# Search for the share of Ge replaced by Si that sets the entropy at 298 K of Ge (diamond)

This section searches for the share of Ge replaced by Si that gives Ge (diamond) an entropy at 298 K of 30.68 J/(K·mol of atoms), with a tolerance of 0.60 J/(K·mol of atoms). All runs use PET-OMAD-S, as implemented in UPET. Calculations are available only at 0, 12.5, 50, 87.5 and 100 %.

We start at 0 %, which gives 32.95 J/(K·mol of atoms). The value from the first run, at the end of the range, is too high. The search therefore continues on the one remaining side with 50 %, which yields 25.97 J/(K·mol of atoms). The last two runs, joined by a straight line, point to about 16 %. At 12.5 %, the nearest available setting, the result is 31.04 J/(K·mol of atoms). The result lies within the tolerance, so the search stops here.